## Which biaxial strain in the (001) plane brings CoCu3Au2 (P2/m) to the set volume per atom

The question is at which biaxial strain in the (001) plane the volume per atom of CoCu3Au2 (P2/m) comes to 13.855 Å³, within 0.010 Å³. It is settled by PBE calculations run in VASP 6.6.1. The settings open to us are limited to -0.5, 0, +0.5 and +1 %.

Run one is at 0 % and gives 13.933 Å³.

Current result too high, and stretching a crystal usually gives it more volume, so the search moves to -0.5 %. Result: 13.848 Å³. This is within the tolerance, so the search ends.